The question for this entry: which of 11 crystals that contain zirconium has an effective hole mass of 1.84 mₑ, within 0.06 mₑ? We calculate the effective hole mass with PBEsol in CP2K, one candidate at a time. The atomic positions and cell shapes used here were obtained earlier with r2SCAN. Before starting, it helps to have the band gap of each candidate at hand. These values come from earlier calculations:

| candidate | band gap (eV) |
|---|---|
| ZrIn2F6 (C2/m) | 2.768 |
| BaZrAl2O6 (R32) | 3.066 |
| ZrGeO4 (P2_1/c) | 2.449 |
| KScZr2O6 (Amm2) | 3.348 |
| BaSrZrTiO6 (Pmmm) | 2.199 |
| ZrAl2PbO6 (I-42m) | 1.752 |
| Zr3HfO8 (P1) | 3.838 |
| MgZrN2 (P3m1) | 2.197 |
| ZrTiPb2O6 (Fm-3m) | 2.164 |
| ZrHf2TiO8 (Cmmm) | 2.496 |
| ZrSi4Ge2SnO16 (Cm) | 2.574 |

A useful guide for crystals that contain zirconium: in earlier results, a larger band gap mostly came with a larger effective hole mass. We choose candidates with this in mind. Our first calculation is for MgZrN2: 0.54 mₑ. Since we fell short, we look for a larger band gap. KScZr2O6, at 3.348 eV, gives 1.77 mₑ. The result is below the target. We move to a larger band gap and pick Zr3HfO8 (3.838 eV), which gives 1.80 mₑ. The result lies within the tolerance, so this crystal is the one we wanted.